My goal was a band gap of 1.996 eV for BaSrTi2O6 (Amm2), within 0.004 eV, by adjusting the strain along [100] under uniaxial stress. I did the calculations in GPAW 26.7.0 at the PBEsol level. Runs are possible only at -1, -0.5, 0, +0.5 and +1 %.

The first calculation was at 0 %. It came out at 2.014 eV. Since the value was too high and one run says nothing about the direction, I checked +1 % too and found 1.974 eV. A straight line through the last two runs reaches the target at about +0.45 %. The nearest setting I could use was +0.5 %, and it gave 1.994 eV. That falls within the tolerance, so I did not need further runs. It took three runs in all.